### Which share of Ir replaced by Pd gives Co3Ir2 (R-3m) the wanted density of states near the Fermi level

Aim: find the share of Ir replaced by Pd at which Co3Ir2 (R-3m) has a density of states near the Fermi level of 1.20 states/eV per atom, within 0.01 states/eV per atom. Calculations with RPBE in SIESTA. All structures had been relaxed with PBEsol prior to the calculations. The calculations can be done at 0, 25, 50, 75 and 100 % and at no other settings.

At 100 % the first run gives 1.03 states/eV per atom. The starting setting was the end of the available range, and its value was too low. The search can move in one direction only. Next: 50 %, giving 1.12 states/eV per atom. A linear estimate gives about 6 %. Run at 0 %, nearest possible: 1.29 states/eV per atom. Straight-line estimate: 26 %. Next run at the nearest available setting, 25 %. Result 1.21 states/eV per atom. The target was 1.20 states/eV per atom, and this result is within tolerance. Done.